The aim here is a volume per atom of 29.985 Å³ for Ga2In2Sb3P (R3m), accurate to 0.070 Å³, and the setting to vary is the biaxial strain in the (0001) plane. All runs use PBE+D3 in CP2K. It is worth stating the constraint explicitly: the only settings available for runs are -1, 0, +1 and +2 %.

We begin at +2 % and obtain 31.340 Å³. The value so far is too high. Since stretching a crystal usually gives it more volume, the next setting should lie on the side this indicates, and so we take +1 %, which gives 30.889 Å³. A linear estimate from the last two runs puts the target at roughly -1.0 %. The nearest setting is -1 %, which gives 30.016 Å³. That lies within the tolerance of the target, so the search ends here.